The task: find the strain along [001] under uniaxial stress at which CaHfTa2O8 (P2) has a volume per atom of 12.13 Å³, within 0.01 Å³. We calculate with PET-OMAD-S in UPET. We treat the settings as a discrete list: -2.4, -1.6, -0.8 and 0 %. A run at any value outside this list is not possible.

The first run, at 0 %, gives 12.24 Å³. The last value is too high, and stretching a crystal usually gives it more volume. So we step to -0.8 %, where the calculation returns 12.20 Å³. The last two runs, joined by a straight line, put the target at about -2.20 %. We take -2.4 % as the nearest setting and find 12.13 Å³. That value lies close enough to the target, 12.13 Å³, and we stop after three runs.